# Locating a target degree of spin polarisation near the Fermi level among crystals of space group I4/mmm

The question is which of 8 crystals of space group I4/mmm has a degree of spin polarisation near the Fermi level of 51 %, within 3 %. The degree of spin polarisation near the Fermi level is calculated for one candidate at a time with AM05 in VASP. Relaxation of the crystal structures had been done beforehand with PBEsol.

The following table gives the mean atomic mass of each candidate, which is already known.

| candidate | mean atomic mass (u) |
|---|---|
| KFe2As2 | 60.1 |
| ZrGa2Fe2 | 68.5 |
| ZrFe2Sn2 | 88.1 |
| K2CoF4 | 30.4 |
| BaCo2As2 | 81.0 |
| BaMn2As2 | 79.4 |
| Co3Cu | 60.1 |
| ZrFe2Ge2 | 69.6 |

In earlier results for crystals of space group I4/mmm, the degree of spin polarisation near the Fermi level is mostly lower where the mean atomic mass is higher. This is used to choose the next candidate. First in line is Co3Cu, whose degree of spin polarisation near the Fermi level is 76 %. With the result too high, ZrFe2Ge2 is chosen for its higher mean atomic mass of 69.6 u. It yields 52 %. Here the search stops, since this crystal meets the target within the tolerance.